I used SevenNet-0 in SevenNet to find which of 8 crystals of space group Pmmm reaches a Young's modulus of 91.99 GPa. The tolerance was 3.00 GPa, and each run covered one candidate. I looked up the mean nearest-neighbour distance for each candidate in earlier calculations. The table below lists them.

| candidate | mean nearest-neighbour distance (Å) |
|---|---|
| ZrHfSiGeO8 | 1.93 |
| MnInNiRh | 2.68 |
| BaSrCoNiO5 | 2.06 |
| Fe2Co3Ni3 | 2.44 |
| TaNbW2 | 2.81 |
| HfVN2 | 2.15 |
| InCuAgRh | 2.78 |
| Ti2NClF2 | 2.10 |

Earlier results for crystals of space group Pmmm show that those with a larger mean nearest-neighbour distance mostly have a lower Young's modulus. I used that to choose among the candidates. I started with HfVN2, which gives 161.21 GPa. The value is too high. Next came MnInNiRh, with a larger mean nearest-neighbour distance of 2.68 Å. That gives 93.17 GPa. This is the one. The search among the crystals stops here.